# Matching a target bulk modulus within crystals that contain cadmium

We search 9 crystals that contain cadmium for a bulk modulus of 70 GPa within 2 GPa, computing one candidate at a time with PBE+D3 in CP2K. The following table shows, for each candidate, the volume per atom that earlier calculations report.

| candidate | volume per atom (Å³) |
|---|---|
| CdZnS2 (P3m1) | 22.46 |
| Cd3HgTe4 (P-43m) | 35.28 |
| CdS (rock salt) | 20.36 |
| CdHg3Te4 (P-43m) | 35.61 |
| MgCd3O4 (Pm-3m) | 12.84 |
| CdHgI4 (P-4m2) | 41.97 |
| HgCdSe2 (P3m1) | 29.32 |
| Li4ZnCdCl8 (F-43m) | 20.62 |
| Cd4Se3S (P-43m) | 27.93 |

The choice follows a trend from earlier results for crystals that contain cadmium. Where the volume per atom is larger, the bulk modulus is mostly lower.

For Li4ZnCdCl8, the first candidate, you obtain 34 GPa.

Since the value falls short of the target, MgCd3O4 comes next, with a smaller volume per atom of 12.84 Å³. It gives 129 GPa.

A straight line through the last two results puts the target at a volume per atom of about 17.67 Å³. Of the candidates left, CdS comes nearest with 20.36 Å³, and it gives 81 GPa.

None of the untried candidates has a volume per atom between 20.36 Å³ and 20.62 Å³, the range that the results and the search rule point to. The search therefore ends without a match after three runs. The closest value comes from CdS: 81 GPa.